# Search for a target mean nearest-neighbour distance among crystals of space group R-3m

The aim is to find which of 10 crystals of space group R-3m has a mean nearest-neighbour distance of 2.262 Å, within 0.040 Å. The mean nearest-neighbour distance is calculated for one candidate at a time with PET-MAD-S 1.6 in UPET 0.3.1.

For each candidate, the mean atomic mass is known in advance. The values are:

| candidate | mean atomic mass (u) |
|---|---|
| TiTaC2 | 63.21 |
| ZrTi3N4 | 36.36 |
| NaPb | 115.09 |
| V3Bi2 | 114.16 |
| Tl2BrCl | 131.03 |
| LiCu | 35.24 |
| KRhO2 | 43.50 |
| MgCdTe2 | 97.98 |
| Ti2GaC | 44.37 |
| Ag4AsCl | 90.31 |

Earlier results for crystals of space group R-3m show that a higher mean atomic mass mostly goes with a larger mean nearest-neighbour distance. This tendency guided the choice of candidates.

Starting with ZrTi3N4, the calculated value is 2.153 Å. The value falls short of the target. The next candidate therefore has a higher mean atomic mass: Ti2GaC, at 44.37 u, which gives 2.287 Å. Its value lies within the tolerance, and it is thus the crystal sought.